### Finding a crystal with a chosen mean nearest-neighbour distance among crystals of space group P6/mmm

LDA calculations in VASP, one candidate at a time, are used to find which of 13 crystals of space group P6/mmm has a mean nearest-neighbour distance of 1.967 Å to within 0.030 Å.

Each candidate's mean atomic mass is known in advance, as follows:

```
candidate   mean atomic mass (u)
RbC8                        20.2
Rb2Zn3TeN2                  65.3
ScBe5                       15.0
YPt5                       177.4
TiCo6Ge6                    64.4
Cu2Mo                       74.3
MgTiB4                      19.2
LaZn5                       77.6
TeSeO6                      37.8
WMoO6                       47.0
YB2                         36.8
HfB2                        66.7
SrCu5                       67.6
```

Earlier results for crystals of space group P6/mmm show that those with a higher mean atomic mass mostly have a larger mean nearest-neighbour distance. This guides the choice of the next candidate. First candidate: Rb2Zn3TeN2, mean nearest-neighbour distance 2.337 Å. Above target. Next is MgTiB4, with a lower mean atomic mass of 19.2 u: 1.963 Å. The result is close enough to 1.967 Å, and the search ends with this crystal.